# Matching a required maximum zone-centre phonon frequency without LO shift within a set of crystals of space group P-4m2

Out of 11 crystals of space group P-4m2, the search looks for one with a maximum zone-centre phonon frequency without LO shift of 502.7 cm⁻¹ ± 20.0 cm⁻¹. Each candidate is calculated in turn with r2SCAN in VASP. For reference, the volumes per atom of the candidates, taken from earlier calculations, are as follows.

```
candidate    volume per atom (Å³)
Ga2PN                      15.481
GaAlN2                     10.910
NbAlO4                      9.819
GaBN2                       8.426
SiSn2C                     21.329
AlGaBi2                    32.157
GeSn2Pb                    33.462
In3AuSb2Te2                34.326
YNbO4                      11.463
Ge3Sn                      25.821
CdHgS2                     25.823
```

For crystals of space group P-4m2, earlier results indicate that volume per atom and maximum zone-centre phonon frequency without LO shift mostly move in opposite directions. Candidates with a larger volume per atom are therefore expected to have a lower maximum zone-centre phonon frequency without LO shift.

For NbAlO4, the first crystal calculated, the maximum zone-centre phonon frequency without LO shift is 744.2 cm⁻¹.

The value is above the target. Next comes a crystal with a larger volume per atom: SiSn2C, at 21.329 Å³. Its result is 495.4 cm⁻¹.

This crystal is the one that was sought, and the search ends here.